**Searching crystals of three elements for a wanted density**

We search 10 crystals of three elements for a density of 8.45 g/cm³, within 0.10 g/cm³, using MACE-MPA-0 calculations in MACE, one candidate after another. Known in advance is the mean atomic mass of each candidate, as listed here:

| candidate | structure | mean atomic mass (u) |
|---|---|---|
| Al3PN2 | Imm2 | 23.3 |
| HgZnTe2 | R3m | 130.3 |
| AlGaFe2 | P4/mmm | 52.1 |
| Ni4Si3Ge | Pm | 49.0 |
| TaNb5N6 | P3m1 | 60.8 |
| Ti3CrN4 | C2/m | 31.5 |
| ZnAu2O4 | I4_1/amd | 74.8 |
| Zn3PbS4 | R3m | 66.4 |
| ZnNi2Pt3 | C2/m | 128.0 |
| TaGaC2 | R3m | 68.7 |

Earlier results for crystals of three elements show that those with a higher mean atomic mass mostly have a higher density, and this guides the choice.

The first candidate is AlGaFe2, with a density of 7.16 g/cm³. Since the result is too low, we pick a crystal with a higher mean atomic mass, namely TaGaC2 (68.7 u), and get 8.49 g/cm³. Here the search ends, since this is the crystal we wanted.